# Screening of crystals that contain tungsten by density of states near the Fermi level

Calculations with PW91 in PySCF 2.15.1 were made, one candidate at a time, to find which of 9 crystals that contain tungsten had a density of states near the Fermi level of 0.313 states/eV per atom within 0.010 states/eV per atom. The structures used here came from an earlier relaxation with PBE.

The table below lists the known mean atomic mass of each candidate.

| candidate | structure | mean atomic mass (u) |
|---|---|---|
| WMo | R-3m | 140 |
| TaWMo2 | Heusler | 139 |
| WMo | Cmmm | 140 |
| WMo | Cmme | 140 |
| WPb2 | P6_222 | 199 |
| WC2 | P6_222 | 69 |
| WMo | CsCl type | 140 |
| TaW | Cmmm | 182 |
| W2B | I4/mcm | 126 |

For crystals that contain tungsten, a higher mean atomic mass had mostly gone with a higher density of states near the Fermi level in earlier results, and this was used to decide which candidate to try. For WMo (Cmmm), the first candidate, the density of states near the Fermi level came out as 0.539 states/eV per atom. This was too high, so a crystal with a lower mean atomic mass came next: WC2, whose mean atomic mass was 69 u. It gave 0.316 states/eV per atom. This crystal met the target within the tolerance, so the search ended here.